Using PBE in CP2K, candidates from 10 films that contain barium are calculated one after the other until one has an ionisation energy within 0.1 eV of 5.0 eV. No relaxation was part of these runs. The structures had already been relaxed with PBEsol. Previous calculations give these band gaps for the candidates.

```
candidate          crystal structure                     film  band gap (eV)
BaSr4O5(010)                    Immm                    5.2 Å            2.2
BaCO3(100)                      C2/m                    6.7 Å            3.9
BaAlSiH(11-20)                  P3m1                    8.6 Å            0.5
BaSrTiO4(100)                   I4mm                    9.8 Å            1.7
BaMgGe(100)                   P4/nmm                    4.6 Å            0.3
BaTiNi2Sb2(11-20)                R3m                    4.3 Å            0.4
BaSrHf2O6(100)                 I-42m                   11.6 Å            3.8
BaCSNCl(010)                  P2_1/m                    6.9 Å            3.8
BaZn2AsP(101)                      –    8 Å, P at the surface            0.7
BaSnPbO4(001)                      –  13 Å, Pb at the surface            2.3
```

Previous data on films that contain barium link a larger band gap to a higher ionisation energy in most cases, and that steers which candidate comes next.

For BaZn2AsP(101), the first candidate, the calculated ionisation energy is 4.4 eV.

Since this falls short, a candidate with a larger band gap is chosen: BaSrTiO4(100) (1.7 eV), which returns 3.7 eV.

Moving on, since the result for BaSrTiO4(100) went away from the target and does not fit the tendency. The band gap does not settle everything. With the value too low, BaCSNCl(010) comes next for its larger band gap of 3.8 eV, and it gives 5.4 eV.

Too high. Next is BaSnPbO4(001), which has a smaller band gap (2.3 eV), giving 5.1 eV.

That matches the target within tolerance, and the search ends with this crystal.